# Finding a wanted density within crystals of space group R3c that contain oxygen

Which of 13 crystals of space group R3c that contain oxygen has a density of 6.051 g/cm³, within 0.200 g/cm³? To answer this, PET-OMat-S calculations in UPET 0.3.1 were run for one candidate at a time.

The candidates and their known mean atomic masses are listed below.

| candidate | mean atomic mass (u) |
|---|---|
| NaNbO3 | 33 |
| GaInO3 | 47 |
| TiZnO3 | 32 |
| ScGaO3 | 33 |
| TiMnO3 | 30 |
| TiInO3 | 42 |
| MnPtO3 | 60 |
| CrInO3 | 43 |
| VCrO3 | 30 |
| HfZnO3 | 58 |
| AlBiO3 | 57 |
| TlNiO3 | 62 |
| LiNbO3 | 30 |

Among crystals of space group R3c that contain oxygen, a higher mean atomic mass had mostly gone with a higher density in earlier results. The search used this as a guide, within crystals of space group R3c that contain oxygen only.

The first candidate was GaInO3, with a calculated density of 6.703 g/cm³.

Above target, so the search moved to a lower mean atomic mass: TiInO3 (42 u) gave 5.845 g/cm³.

A linear estimate from the last two results placed the target near a mean atomic mass of 43 u. The closest candidate left was CrInO3, at 43 u, which gave 6.178 g/cm³.

This crystal met the target, so the search stopped here.